This section determines the strain along [001] under uniaxial stress for which WMo2 (Fmmm) attains a transverse strain of -0.598 %, to within 0.060 %, using PET-OMat-S calculations in UPET. For this question, the available settings are -2, -1, +1 and +2 %. Runs at any setting in between cannot be made.

Starting at -2 %, the calculation returns 0.641 %. A crystal that is stretched in one direction usually shrinks across it, as is known from physics. With the current value too high, this fixes the side on which the next setting lies, and -1 % was therefore run. Its result was 0.312 %.

By a linear estimate from the two most recent runs, the target lies at about +1.8 %. The calculation at the nearest available setting, +2 %, gives -0.586 %. This is within the tolerance, and the search ends here after three runs.